Which of the crystals of space group Cm has the wanted band gap

The aim is to find, among 9 crystals of space group Cm, one with a band gap of 0.893 eV, within a tolerance of 0.100 eV. The calculations use HSE06 in VASP 6.6.1 and are done one candidate at a time. The atomic positions and cell shapes were taken from a prior relaxation with r2SCAN. Each candidate's mean atomic mass is known in advance and appears in the table below.

```
candidate,mean atomic mass (u)
YScO3,36.37
Al2GaInO6,33.45
Cd2GeSnAsP3,73.00
Si5Ge3Sn2,59.57
Mg2ZnHgTeS3,67.30
In6SbAs2P3,87.79
W3MoO12,52.47
GaIn4Sb4As,109.10
GeSb2Te2S2,90.78
```

Among crystals of space group Cm, a higher mean atomic mass has mostly gone with a smaller band gap in earlier results. We use this to pick the next candidate.

First we calculate GeSb2Te2S2, which gives 0.161 eV. Too low. Moving to a lower mean atomic mass, the search takes Cd2GeSnAsP3, at 73.00 u, which returns 0.361 eV. Since the value falls short of the target, Mg2ZnHgTeS3 was taken next because of its lower mean atomic mass of 67.30 u. The result is 2.261 eV. The search ends here without a match. Judging by the results so far and the rule that guided the search, the crystal we are looking for should have a mean atomic mass between 67.30 u and 73.00 u, but none of the candidates not yet computed falls in that range. The closest result came from Cd2GeSnAsP3, at 0.361 eV.